**Which share of Te replaced by S yields the wanted mean nearest-neighbour distance in In2TeC (R3m)**

The goal is the share of Te replaced by S at which In2TeC (R3m) has a mean nearest-neighbour distance of 2.30 Å, to within 0.01 Å. Each run uses PBE in VASP 6.6.1. Only 0, 33.3, 66.7 and 100 % are open to calculation.

A first calculation at 33.3 % gives 2.36 Å.

That is too high. One run does not show which way to go, so we try 0 %. This gives 2.39 Å.

A linear estimate from the last two points gives about 100 %. We run the closest available setting, 100 %, and get 2.30 Å.

This meets the target, 2.30 Å, within the tolerance. The search took three runs.